Which of 12 crystals that contain fluorine has a density of 5.3 g/cm³, within 0.1 g/cm³? Candidates are calculated one by one with CHGNet 0.3.0 in the chgnet package.

Already at hand is the mean atomic mass of every candidate:

```
candidate,structure,mean atomic mass (u)
ZnSnPF,P4/mmm,58.52
K2SnF6,P-3m1,34.54
Cs2SnF6,P-3m1,55.39
Cs2NiF6,Fm-3m,48.72
Rb2SnF6,P-3m1,44.85
Li2MnF5,C2/c,20.48
NaVMnF6,P4_2nm,26.98
Ba2NF,P-3m1,76.92
Fe2OF3,Amm2,30.78
CuAsF4,Cmmm,35.74
CsRbSiF6,F-43m,40.05
PbF2,Pnma,81.73
```

Among crystals that contain fluorine, those with a higher mean atomic mass mostly have a higher density, according to earlier results. The choice follows that. To begin, Cs2NiF6 was calculated. It gives 3.9 g/cm³. To bring the value up, the next candidate has a higher mean atomic mass: Ba2NF (76.92 u). It returns 5.4 g/cm³. That matches 5.3 g/cm³ within the tolerance, so this is the crystal.